Screening crystals of two elements for a chosen volume per atom

There are 11 crystals of two elements to choose from. We want a volume per atom of 20.7 Å³, with a tolerance of 0.7 Å³. VASP 6.6.1 computes one candidate at a time with PBEsol+rVV10.

The table below lists the known mean atomic mass of each candidate.

```
candidate,structure,mean atomic mass (u)
WO3,P4/nmm,58
LaP,rock salt,85
CaCl2,rutile,37
ZnS,P6_3mc,49
Sc2C,antifluorite,34
ErBi,rock salt,188
BN,R3m,12
TiSe2,CdI2 type,69
SnS,CsCl type,75
CaO,I4_1md,28
NiO,rock salt,37
```

Among crystals of two elements, a higher mean atomic mass mostly goes with a larger volume per atom. Earlier results show this. We use it to pick the next candidate.

We start with Sc2C. The result is 14.5 Å³.

Too low. The next candidate needs a higher mean atomic mass. We take SnS, at 75 u. The result is 21.1 Å³.

SnS gives 21.1 Å³, which meets the target. The answer is SnS, after two runs.